Task: among 10 crystals of space group I4/mmm, find one with a longitudinal speed of sound of 4.059 km/s, within 0.100 km/s. Each candidate is calculated separately with PET-OMat-S in UPET 0.3.1.

The table below lists the volume per atom of every candidate, taken from earlier calculations.

```
candidate    volume per atom (Å³)
Nb2Cr2C3                   11.184
Zr4HfTi2WN8                11.257
Cd2Pt10AsP                 16.436
Zr2Hf2NbN5                 11.735
Cd4SnSe5                   24.501
BaMnBiP                    27.525
Ba2Ca3As2O2                25.363
Al7CuRu8                   13.468
CrN                         8.795
Hf2Pd                      19.552
```

For crystals of space group I4/mmm, the volume per atom and the longitudinal speed of sound mostly move in opposite directions in earlier results, with a larger volume per atom going with a lower longitudinal speed of sound. The choice below follows this. The search begins with Cd4SnSe5, whose longitudinal speed of sound is 3.732 km/s. Since the result is too low, we pick a crystal with a smaller volume per atom, namely Hf2Pd (19.552 Å³), and get 3.785 km/s. The result is too low, so the search moves to a smaller volume per atom. For Al7CuRu8, with 13.468 Å³, the value is 6.314 km/s. With the value above the target, Cd2Pt10AsP is chosen for its larger volume per atom of 16.436 Å³. It yields 3.921 km/s. Here the search comes to an end without finding a suitable crystal. Based on the results and on the rule used to choose candidates, a volume per atom between 13.468 Å³ and 16.436 Å³ would be needed, but none of the untried candidates has one. For reference, the closest result was for Cd2Pt10AsP, at 3.921 km/s.